V2Te2S (P-6m2): the biaxial strain in the (0001) plane is sought at which the mean nearest-neighbour distance equals 2.486 Å within 0.003 Å. Runs use PBE in the unnamed plane-wave code. The available settings are limited to -3.6, -2.4, -1.2 and 0 %.

At −1.2 % the result is 2.504 Å. The last result was too high. Given that stretching a crystal usually moves its atoms apart, −3.6 % is chosen next. It yields 2.468 Å. A straight line through the last two runs reaches the target at about −2.4 %. The nearest available setting, −2.4 %, gives 2.485 Å. The target is 2.486 Å, and this result is within tolerance. The search ends after three runs.

Runs, in order of execution:

| strain (%) | mean nearest-neighbour distance (Å) |
|---|---|
| −1.2 | 2.504 |
| −3.6 | 2.468 |
| −2.4 | 2.485 |